### Matching a target density within crystals of space group P-4m2 that contain carbon

Which of 8 crystals of space group P-4m2 that contain carbon has a density of 5.57 g/cm³, within 0.09 g/cm³? I calculate the density one candidate at a time with TPSS in VASP. Known values of the mean atomic mass for the candidates:

| candidate | mean atomic mass (u) |
|---|---|
| MoSiC2 | 37.0 |
| ScInHgC2 | 76.9 |
| PbC3 | 60.8 |
| ScInSnC2 | 60.5 |
| ScZnInC2 | 49.8 |
| SiSn2C | 69.4 |
| SnC3 | 38.7 |
| SiC3 | 16.0 |

Within crystals of space group P-4m2 that contain carbon, earlier results link a higher mean atomic mass to a higher density in most cases. I let this steer the search. My first run is for ScInHgC2. The density is 7.08 g/cm³. Above the target, so the next candidate should have a lower mean atomic mass. ScInSnC2, at 60.5 u, gives 4.89 g/cm³. A straight line through the last two results puts the target at a mean atomic mass of about 65.6 u. Of those left, SiSn2C comes nearest (69.4 u), and it gives 5.30 g/cm³. The search closes without a hit. Aiming at 5.57 g/cm³, I expected the wanted mean atomic mass to fall between 69.4 u and 76.9 u, following the results so far and the search rule. No candidate left untried falls in that range. My closest result was 5.30 g/cm³, for SiSn2C.